Dependence of the volume per atom of ZnAg2PbS4 (I-42m) on biaxial strain in the (100) plane

For ZnAg2PbS4 (I-42m), the biaxial strain in the (100) plane that gives a volume per atom of 24.202 Å³ within 0.020 Å³ is determined with PBE, using VASP. Runs are possible only at the following settings: -1.2, 0, +1.2 and +2.4 %.

The initial calculation is performed at 0 % and yields 24.354 Å³.

Because stretching a crystal usually gives it more volume, and the value so far is too high, the search was moved to -1.2 %. A value of 24.195 Å³ was found.

The tolerance is met, and the search is concluded after two runs.